Runs with PBE+D3(BJ) in VASP are to find the biaxial strain in the (0001) plane at which the effective hole mass of WMoSe2S2 (P3m1) is 0.85 mₑ, within 0.01 mₑ. Choice of setting is restricted to -0.75, 0, +0.75 and +1.5 %.

The first setting, 0 %, gives 0.80 mₑ. Too low. A second run at +0.75 % shows which way to go. It gives 0.76 mₑ. The last two points, joined by a straight line, give about −0.94 %. Closest available is −0.75 %, giving 0.85 mₑ. This is within tolerance, and the search ends after three runs.